In this protocol the elastic constant C12 of 9 crystals that contain cadmium is calculated one crystal after the other with PET-OMAD-S in UPET 0.3.1 until one of them reaches 42 GPa within 2 GPa. The starting point is the volume per atom of the candidates, taken from earlier calculations and given in the following table.

```
candidate,structure,volume per atom (Å³)
LiCdP,half-Heusler,18.34
Cd2SiGeAs4,I-4,24.37
Zn4CdS5,I-4m2,20.23
Al2CdTe4,P-42m,31.67
Cd3Pd2,P-3m1,19.18
Cd3Au,Cu3Au type,19.06
CdPb2Te2S,P-3m1,28.54
CdO,P4_2/mnm,16.84
CaCdC2O6,R-3,11.78
```

Earlier results for crystals that contain cadmium show that those with a larger volume per atom mostly have a lower elastic constant C12, and this guides the choice of the next candidate.

As the first candidate we take Cd3Pd2. Its elastic constant C12 comes out at 97 GPa.

This is too high, so the next candidate should have a larger volume per atom. We choose Al2CdTe4, whose volume per atom is 31.67 Å³, and obtain 33 GPa.

The straight line through the last two results hits the target near 29.91 Å³ in volume per atom. Of the crystals left, CdPb2Te2S is nearest, with 28.54 Å³. It comes out at 35 GPa.

The result is below the target, so we continue with Cd2SiGeAs4, a candidate with a smaller volume per atom (24.37 Å³), and obtain 50 GPa.

With the target set at 42 GPa, the computed values and the rule behind the search indicate that the crystal sought should have a volume per atom somewhere between 24.37 Å³ and 28.54 Å³. None of the untried candidates lies in that range, so the search ends after four runs. The result that came nearest was 35 GPa, obtained for CdPb2Te2S.